For MnFe3 (P4/mmm), the biaxial strain in the (100) plane is sought at which the Fermi velocity equals 2.616 ×10⁵ m/s, within 0.006 ×10⁵ m/s. Calculations with PBEsol, carried out in the unnamed plane-wave code, provide the answer. Only the settings 0, +1, +2 and +3 % are accessible to calculation.

The search begins at +1 %, where the value obtained is 2.536 ×10⁵ m/s.

The value falls short of the target. One run alone does not indicate the direction of change, so a further run follows at +2 %, giving 2.577 ×10⁵ m/s.

A straight line through the last two runs reaches the target at about +3.0 %. The nearest available setting is +3 %, which gives 2.619 ×10⁵ m/s.

The result is thus close enough to the target, and the search is complete after three runs.